A target mean nearest-neighbour distance of 2.577 Å for TaCo2Rh (P4/mmm), within 0.004 Å, is approached by varying the biaxial strain in the (100) plane, with each run computed using PET-OMat-S in UPET. Calculations were restricted to -3, -2, -1 and 0 %.

An initial run at −3 % yields 2.553 Å. −2 % was tried next, because the value so far was too low and stretching a crystal usually moves its atoms apart. It gave 2.579 Å.

This result is within the tolerance, so the search was concluded. Interpolation between the runs places a value of exactly 2.577 Å at about −2.08 %.